We want the share of Se replaced by Te at which the formation energy of Sn3Se4S2 (single layer) comes to −0.126 eV/atom, give or take 0.010 eV/atom. Calculations with PBEsol in VASP should tell us. The settings available for runs are 0, 25, 50, 75 and 100 %, and only those.

The first run, at 0 %, gives −0.355 eV/atom.

Run one was already at the end of the range, and the value was too low. That leaves one direction to go, so the next run used 25 %. Result: −0.290 eV/atom.

The last step went the right way but not far enough, so we go further, to 50 %. It gives −0.247 eV/atom.

Still short of the target after a step in the right direction, we continue to 100 %, which gives −0.122 eV/atom.

The search ends here, since this is within the tolerance. Total: four runs.

All of the runs mentioned so far are summarised below, in the sequence in which they were made.

| share replaced (%) | formation energy (eV/atom) |
|---|---|
| 0 | −0.355 |
| 25 | −0.290 |
| 50 | −0.247 |
| 100 | −0.122 |